## Candidate search by Young's modulus across crystals of space group C2/c

Target: a Young's modulus of 132.52 GPa, within 10.00 GPa, among 14 crystals of space group C2/c. Each candidate is calculated in turn with PBE in the unnamed code.

Below are the candidates with their volume per atom, obtained in earlier calculations.

```
candidate  volume per atom (Å³)
YScAlN3                   11.76
Ba2MnO3                   18.18
YScGaN3                   12.21
ScGaInN3                  11.51
BaCuAgO2                  18.09
Sr2Ca                     50.34
LaTaO4                    14.10
ScTaO4                    11.31
SrCa2                     46.15
Zr2PtSnS8                 23.23
ScAlGaN3                   9.98
YTaO4                     12.54
ScNbO4                    11.26
Cr2F5                     13.42
```

For crystals of space group C2/c, earlier results link a larger volume per atom to a lower Young's modulus in most cases. The choice of candidates follows that trend. ScTaO4 was calculated first and gives 152.42 GPa. The value is above target. A larger volume per atom should help, so LaTaO4 (volume per atom 14.10 Å³) was run next and gives 131.93 GPa. This is the crystal the search was looking for, so it ends here.